Finding the biaxial strain in the (0001) plane that gives a target in-plane stress for MoSe2 (P6_3/mmc)

For MoSe2 (P6_3/mmc), I searched for the biaxial strain in the (0001) plane that gives an in-plane stress of 6.147 GPa within 0.700 GPa, using PBE+D3(BJ) in GPAW. The setting can only take the values -3, -1.5, +1.5 and +3 %.

A first run at −3 % yields −7.425 GPa. The last value is too low, and more stretching needs more tensile stress. The next setting is therefore +1.5 %, with a result of 3.140 GPa. Fitting a line through the last two results puts the target near +2.8 %. I ran the nearest setting, +3 %: 5.960 GPa. That is close enough to 6.147 GPa to be within the tolerance, so no further runs are needed.

The table below lists every run from this procedure in the order it was carried out.

\begin{tabular}{lr}
\hline
strain (\%) & in-plane stress (GPa) \\
\hline
-3 & -7.425 \\
1.5 & 3.140 \\
3 & 5.960 \\
\hline
\end{tabular}